We sought the strain along [100] under uniaxial stress at which the density of Ni3Cu5Pt2 (C2/m) reaches 11.75 g/cm³, within 0.01 g/cm³. The density was calculated with PBE in VASP. Only -3, -1.5, 0, +1.5 and +3 % are available as settings for the runs.

We started at 0 %. This gives 11.82 g/cm³.

The current result is too high. Because stretching a crystal usually lowers its density, the search moved to +1.5 %, which gave 11.75 g/cm³. This is within the tolerance, and the search ends.